**The formation energy of crystals of four elements and a search for a chosen value**

Which of 12 crystals of four elements has a formation energy of -1.682 eV/atom, within 0.050 eV/atom? To find out, we calculate the formation energy with PBE in SIESTA, one candidate at a time. Earlier calculations already give the volume per atom of each candidate, as listed in the following table.

```
candidate            volume per atom (Å³)
HfTiVN3 (P3m1)                     10.146
MgCdHg2Te4 (Pm)                    36.286
Zr4CoNi3Si4 (Pm)                   15.068
ZrHfGe2O8 (I-4)                    10.756
La2AgAu4Pb (R-3m)                  23.462
AlGa2As2N (Imm2)                   18.901
ZrHf5Al2N2 (Cm)                    16.993
AlGa4SbAs4 (R3m)                   25.280
AlInBN3 (P2_1)                     10.244
Ti2Pb2P3Cl3 (P-6m2)                21.686
Hf5NbC2N4 (P-3m1)                  11.904
Nb3V2CN4 (Immm)                    10.212
```

A useful guide here comes from earlier results for crystals of four elements. In these, a larger volume per atom is mostly found together with a higher formation energy, and we chose candidates accordingly.

1. We begin the search with Zr4CoNi3Si4 and obtain a formation energy of -0.908 eV/atom.
2. We need to bring the value down, so the next crystal should have a smaller volume per atom. We pick HfTiVN3 (10.146 Å³) and get -1.654 eV/atom.

This crystal fulfils the target of -1.682 eV/atom. It is the one we were looking for, found after two runs.